We look for a crystal among 12 crystals of space group P2/m that contain sulfur with a lattice parameter b of 3.8832 Å, to within 0.0300 Å. Each candidate is calculated separately, using PBE+D3(BJ) in VASP 6.6.1. The table below lists the mean atomic mass of each candidate, which is already known.

| candidate | mean atomic mass (u) |
|---|---|
| PtReS4 | 84.92 |
| TaNb3S8 | 59.68 |
| BiSbTeS2 | 104.49 |
| HfPtS4 | 83.64 |
| TiPtS4 | 61.86 |
| Sn2TeSe2S | 92.50 |
| VSnS4 | 49.65 |
| BiSbTeSeS | 113.87 |
| ZrPtS4 | 69.09 |
| ZrHf2TiS8 | 62.71 |
| VSn3Se2S6 | 63.11 |
| Sn2Se3S | 84.40 |

In earlier results for crystals of space group P2/m that contain sulfur, the lattice parameter b has mostly been larger where the mean atomic mass is higher, so the mean atomic mass serves as a guide for picking candidates.

1. First up is ZrHf2TiS8, with a result of 3.5556 Å.
2. The result is below the target. We move to a crystal with a higher mean atomic mass, PtReS4 at 84.92 u, and obtain 3.3141 Å.
3. With PtReS4, the value moved away from the target instead of toward it. The mean atomic mass alone does not decide the outcome, and we continue. Since the value is too low, we pick BiSbTeS2, whose mean atomic mass is higher at 104.49 u. The calculation gives 4.0751 Å.
4. A linear estimate based on the last two results points to a mean atomic mass of about 99.56 u. The nearest candidate still available is Sn2TeSe2S, with 92.50 u. It gives 3.8656 Å.

Its result is within the tolerance, so the search stops here with this crystal as the answer.